The aim is to find which of 10 crystals of four elements has a band gap of 2.448 eV, to within 0.100 eV. The band gap is calculated for one candidate at a time with LDA in GPAW. The geometries used here are not relaxed with the same method as the properties. They come from an earlier relaxation with PBEsol. The table below lists the known mean atomic mass of each candidate.

```
candidate    structure  mean atomic mass (u)
Zr3In2Pb3N2      P-4m2                   115
Sr2TaGaO6         I4/m                    52
Ga2In4Sb3P3       P3m1                    88
InCuAgAu          P3m1                   121
CdBiS2Cl          Pnma                    84
Hf2TiNbO8         Pmmm                    52
BaZr2PbO6         I4mm                    62
GeSnSe2S2           C2                    69
AlCd2AgTe4       I-42m                   109
NaLi3H8N4          I-4                     7
```

Previous results show a tendency, within crystals of four elements, for a higher mean atomic mass to go with a smaller band gap. This informs the order in which candidates are examined.

AlCd2AgTe4 is taken first, and its band gap is 0.726 eV. With the value below the target, a candidate with a lower mean atomic mass is needed, and GeSnSe2S2 (69 u) gives 1.430 eV. A straight line through the two most recent results gives an estimated mean atomic mass of 11 u for the target. NaLi3H8N4, whose mean atomic mass of 7 u is the nearest available, gives 2.517 eV. With this the search is complete after three runs: this is the crystal required.